Finding the pressure that gives RbTe2Se6 (R-3m) a chosen volume per atom

The question is which pressure brings the volume per atom of RbTe2Se6 (R-3m) to 33.5 Å³, within 0.2 Å³. Calculations with PET-MAD-S 1.6 in UPET answer it. Runs are possible only at 0, 1, 2 and 3 GPa.

First setting: 0 GPa. Result: 34.9 Å³. So far the result is too high. Since pressure lowers the volume per atom, the next setting is 2 GPa. It gave 32.4 Å³. Fitting a straight line to the last two points puts the target at about 1.1 GPa. The run at 1 GPa, the nearest option, gives 33.5 Å³. This matches the target within the tolerance. The search ends here.